# Target volume per atom among crystals of space group I-42d

The question is which of 8 crystals of space group I-42d reaches a volume per atom of 23.52 Å³, within 0.20 Å³. I compute the candidates one by one with MS2 in GPAW. Each candidate's mean atomic mass is known beforehand and appears below.

\begin{tabular}{lr}
\hline
candidate & mean atomic mass (u) \\
\hline
MgSiAs2 & 50.56 \\
MgGeAs2 & 61.69 \\
BeSiAs2 & 46.74 \\
CdSiAs2 & 72.58 \\
BeGeAs2 & 57.87 \\
GaAlP2 & 39.66 \\
CdGeAs2 & 83.72 \\
ZnSiAs2 & 60.83 \\
\hline
\end{tabular}

I chose candidates with this in mind: among crystals of space group I-42d, earlier results show that the volume per atom is mostly larger where the mean atomic mass is higher. Starting with BeSiAs2, I obtain a volume per atom of 18.89 Å³. Too low, so next comes CdSiAs2 with a higher mean atomic mass of 72.58 u, giving 23.72 Å³. With this result, the search is complete. This is the crystal I was after.